Which of these 12 crystals that contain strontium has a Young's modulus of 109.28 GPa, give or take 8.00 GPa? We work through them one by one with PBEsol runs in the unnamed code. For a start, here is the formation energy of each candidate from earlier calculations.

\begin{tabular}{lrr}
\hline
candidate & structure & formation energy (eV/atom) \\
\hline
SrCa2O3 & Immm & -2.7654 \\
SrZnCuGe2 & I-4m2 & -0.4162 \\
SrCuPdGe2 & I-4m2 & -0.5615 \\
BaSrTi2O6 & Fm-3m & -3.2337 \\
Sr4TeS3 & Pm-3m & -2.0103 \\
Sr4TaRhO8 & C2/m & -2.6407 \\
SrAgBiSe3 & P2\_1/m & -0.8521 \\
SrRhGe3 & I4mm & -0.6331 \\
BaSrAgSbO6 & I-4 & -1.7819 \\
SrCaO2 & P4/mmm & -2.8775 \\
Sr3Ti2RuO9 & P-3m1 & -2.8136 \\
SrCaSn2O6 & Fm-3m & -2.2137 \\
\hline
\end{tabular}

Earlier results for crystals that contain strontium show that those with a higher formation energy mostly have a lower Young's modulus, which helps pick the next candidate.

First candidate: SrCaSn2O6, with a Young's modulus of 231.05 GPa. Too high, so we chose SrRhGe3, with a higher formation energy of -0.6331 eV/atom. It gives 106.65 GPa. That settles it: this is the crystal we were looking for.